Among 10 crystals of three elements, we look for one with an effective electron mass of 0.48 mₑ within 0.01 mₑ, calculating the effective electron mass with PBE in Quantum ESPRESSO 7.5 for one candidate at a time.

The table below collects the minimum direct gap of every candidate from earlier calculations.

| candidate | minimum direct gap (eV) |
|---|---|
| Ga6AsN5 (P31m) | 0.84 |
| LuAlN2 (I4_1/amd) | 1.40 |
| La2CdS4 (spinel) | 1.15 |
| Ca2I2O (Cmmm) | 2.16 |
| Zn2TeSe (P-4m2) | 0.85 |
| ScGaO3 (R3c) | 3.67 |
| SnSiO4 (I4_1md) | 2.17 |
| GaInS3 (Cm) | 1.03 |
| Mg4HfN4 (P-43m) | 2.63 |
| Si2N2O (Cmc2_1) | 4.87 |

Earlier results for crystals of three elements show that those with a larger minimum direct gap mostly have a larger effective electron mass. This guides the choice of candidates. The search starts at La2CdS4, whose effective electron mass is 0.25 mₑ. The value falls short of the target, so we move to Mg4HfN4, whose minimum direct gap of 2.63 eV is larger. It gives 0.34 mₑ. We continue with ScGaO3, whose minimum direct gap is larger at 3.67 eV, because the last result is too low. This yields 0.48 mₑ. With this value within the tolerance, the search has found its crystal after three runs.